On the dependence of the density of Mg3As2 (Pn-3m) on share of As replaced by Sb

At which share of As replaced by Sb does the density of Mg3As2 (Pn-3m) reach 3.56 g/cm³, within 0.02 g/cm³? Calculations with r2SCAN in VASP are used to answer this. Calculations are available at 0, 25, 50, 75 and 100 % and at no other settings.

A first calculation is made at 0 % and returns 3.17 g/cm³.

Too low a value from the first run, made at the end of the available range, leaves only one direction open. The next run therefore uses 25 % and gives 3.33 g/cm³.

A linear estimate from the last two results puts the target near 61 %. The closest setting that can be used is 50 %, where the result is 3.45 g/cm³.

A straight line through the last two runs reaches the target at about 73 %. The nearest available setting is 75 %, which gives 3.55 g/cm³.

With this result inside the tolerance, the search stops here, having taken four runs.

Each of the runs discussed so far appears in the table that follows, arranged in order of execution.

| share replaced (%) | density (g/cm³) |
|---|---|
| 0 | 3.17 |
| 25 | 3.33 |
| 50 | 3.45 |
| 75 | 3.55 |